Which of the crystals that contain antimony comes closest to a target band gap

The question is which of 11 crystals that contain antimony has a band gap of 5.517 eV, within 0.100 eV. The band gap is calculated with PBE in GPAW 26.7.0, one candidate at a time. Before these runs, all structures were relaxed with r2SCAN.

Already known for every crystal is the mean atomic mass, given in the table below.

\begin{tabular}{lr}
\hline
candidate & mean atomic mass (u) \\
\hline
Ga5Sb4As (Cm) & 91.06 \\
Al4Sb3As (Amm2) & 68.52 \\
Al2GaInSb4 (P-42m) & 90.69 \\
CsSbF6 (R-3) & 46.08 \\
AuSn8Sb (C222) & 126.84 \\
Li8Ag4BiSb3 (P-43m) & 66.33 \\
GeSb2Se4 (I-4m2) & 90.29 \\
Zr2Pb4Sb2O13 (Imm2) & 69.66 \\
In6Sb5As (Cm) & 114.39 \\
K2CuSbBr6 (Fm-3m) & 74.29 \\
TlSbO3 (R-3) & 74.83 \\
\hline
\end{tabular}

For crystals that contain antimony, earlier results suggest that a higher mean atomic mass usually comes with a smaller band gap, so the choice follows that trend.

1. Starting with Al2GaInSb4, the result is 0.387 eV.
2. To bring the value up, CsSbF6 is next, as its mean atomic mass is lower (46.08 u). The result is 5.500 eV.

This crystal matches 5.517 eV within tolerance, which ends the search.